We searched 11 crystals that contain tellurium for one with an effective hole mass of 0.322 mₑ (within 0.040 mₑ). Candidates were calculated one after another with LDA in CP2K. Structure relaxation had been done in advance, with PBEsol. Each candidate's band gap had been calculated earlier. These values are given below.

| candidate | structure | band gap (eV) |
|---|---|---|
| Ge3TeSeS | Cm | 0.30 |
| MgZn7Cd2Te10 | Pm | 0.94 |
| Ge2Pb3Te5 | R-3m | 0.46 |
| Mn2TeSe | C222 | 1.02 |
| MgZn5Te3S3 | P3m1 | 0.32 |
| Zn3Cd2Te4Se | R3m | 0.47 |
| Mg2Zn3HgTe6 | P3m1 | 0.55 |
| Mg2Zn3PbTe6 | P3m1 | 0.87 |
| Pb6Te2SeS3 | P3m1 | 0.67 |
| K3La2YTe6 | C2/m | 1.26 |
| CsInTe3 | P2_1/c | 0.90 |

Earlier results for crystals that contain tellurium showed that those with a larger band gap mostly have a larger effective hole mass. This guided the choice of candidates. First calculated was Ge2Pb3Te5, with an effective hole mass of 0.088 mₑ. The value was below the target. We moved to a larger band gap and took Pb6Te2SeS3 (0.67 eV), which gave 0.270 mₑ. Since the result was too low, we chose Mg2Zn3PbTe6, with a larger band gap (0.87 eV). Its result was 0.468 mₑ. Between 0.67 eV and 0.87 eV was where the band gap of the wanted crystal should have been, according to the search rule and the results collected. When the search ended, no candidate left untried had a band gap in that range. The result nearest to it came from Pb6Te2SeS3, at 0.270 mₑ.